The question addressed here is at which biaxial strain in the (100) plane the effective hole mass of W2Mo2SeS7 (Cm) reaches 0.61 mₑ, within 0.01 mₑ, and calculations with the unnamed code at the PBE+D3(BJ) level are used to answer it. It should be kept in mind that the available settings are limited to -2.4, -1.2, 0, +1.2 and +2.4 %.

Starting at 0 %, one obtains 0.70 mₑ.

The result exceeds the target, but one run alone does not reveal which way to move, so a further calculation at +2.4 % follows and gives 0.61 mₑ.

Since this meets the target of 0.61 mₑ within the tolerance, the search ended here, having required two runs in all.